Tuning the ionisation energy of Ge (diamond) by thickness of a hydrogen-capped film with (111) faces

At which thickness of a hydrogen-capped film with (111) faces does the ionisation energy of Ge (diamond) come to 4.34 eV, within 0.01 eV? The question is addressed by calculations with PBE, carried out in GPAW 26.7.0. For the relaxation of the structures, which was done first, PBEsol was used. Runs can be carried out at 9.8, 13.1, 16.4 and 19.7 Å, and at no other settings.

A first calculation is made at 16.4 Å and gives 4.21 eV. This is below the target, and a single run does not show in which direction to move, so a second run is made at 19.7 Å. It gives 4.19 eV. Reversing direction after the wrong step, the next run is made at 9.8 Å and yields 4.34 eV. That value is acceptable, and the search is complete.

In order of execution, the runs are summarized in the table below.

```
thickness (Å)  ionisation energy (eV)
16.4                             4.21
19.7                             4.19
9.8                              4.34
```